Using r2SCANh in VASP 6.6.1, I calculated the band gap for one candidate at a time, to find which of 12 crystals that contain selenium reaches 2.31 eV within 0.05 eV. The structures were not relaxed in these calculations but had been relaxed with HSE06 before. The known values of mean atomic mass for the candidates are these:

| candidate | structure | mean atomic mass (u) |
|---|---|---|
| InAgSe2 | I-42d | 95.2 |
| AlInAg2Se4 | I-4 | 84.2 |
| Cd4Te2SeS | Cm | 102.0 |
| Ga2CuAgSe4 | I-4 | 78.3 |
| CuBSe2 | I-42d | 58.1 |
| Cd4TeSeS2 | Cm | 90.0 |
| ScAuSe2 | R-3m | 100.0 |
| AlAgSe2 | I-42d | 73.2 |
| GeSe2 | I-42d | 76.9 |
| Cd4Te3Se | Cm | 113.9 |
| Cd4SeS3 | Cm | 78.1 |
| Ga3CuP2Se2 | P-4m2 | 61.6 |

Among crystals that contain selenium, a higher mean atomic mass has mostly gone together with a smaller band gap in earlier results, and this guided the search.

The first candidate was ScAuSe2, for which the band gap came out as 1.70 eV.

The result being too low, the next candidate was Ga2CuAgSe4, which has a lower mean atomic mass (78.3 u). It gave 1.21 eV.

This went against the rule of thumb: with Ga2CuAgSe4, the value moved further from the target. Evidently the mean atomic mass is not the only factor, and I continued. As the value was too low, I moved to Ga3CuP2Se2, whose mean atomic mass of 61.6 u is lower. It gave 1.45 eV.

That is too low, so I took a crystal with a lower mean atomic mass next: CuBSe2, with a mean atomic mass of 58.1 u. It gave 2.32 eV.

This is the crystal sought. The search took four runs in total.